Out of 12 crystals that contain cobalt, the aim was to find one with a longitudinal speed of sound of 5.40 km/s, allowing 0.10 km/s. Candidates were calculated one after another with PET-OMat-S in UPET.

For every candidate, the mean atomic mass had been known beforehand. The table below gave it.

```
candidate            mean atomic mass (u)
Nb3Co7W3 (R3m)                      95.60
CoCuTeSe (R3m)                      82.26
Co3CuAg2Sn2 (Pmm2)                  86.69
NbCo2 (cubic Laves)                 70.26
BeAlCo2 (Heusler)                   38.47
CoAgAu2 (C2/m)                     140.19
MnCo3 (R-3m)                        57.93
CoNiRu (Imm2)                       72.90
CoCu2Pt2Rh (Pmm2)                  113.18
Co2Os (C2/c)                       102.70
TaNbCo12Mo2 (P-6m2)                 73.31
MnFe4Co3Pt2 (Pm)                    84.53
```

Among crystals that contain cobalt, earlier results showed that the longitudinal speed of sound was mostly lower where the mean atomic mass was higher. The search followed this trend.

For the first candidate, CoAgAu2, the calculation gave 3.29 km/s.

Since the value was below the target, the search moved to a lower mean atomic mass with Co3CuAg2Sn2, at 86.69 u, which gave 4.03 km/s.

The last value fell short of the target, so MnCo3, with its lower mean atomic mass of 57.93 u, was calculated next, giving 5.32 km/s.

This crystal met the target within the tolerance, and the search ended after three runs.